Using PBEsol in Quantum ESPRESSO 7.5, we searched for the biaxial strain in the (001) plane that brings the band gap of SrSiGePbO6 (Pmmm) to 0.68 eV, with a tolerance of 0.05 eV. The set of settings we were able to run comprises -1.5, 0, +1.5 and +3 % and nothing else.

The first run, at 0 %, gave 0.53 eV. As the value fell short of the target and one point could not show the way, we added a run at +3 %, which returned 0.00 eV. From a linear estimate based on the last two runs we expected the target at about -0.8 %, so we ran at -1.5 %, the closest setting available, and obtained 0.79 eV. The settings -1.5 % and 0 % are neighbours, and the target of 0.68 eV lies between their results, yet both miss it by more than the tolerance allows. The closest result came from -1.5 %, at 0.79 eV, and a linear interpolation suggests the target would be reached at about -0.9 %.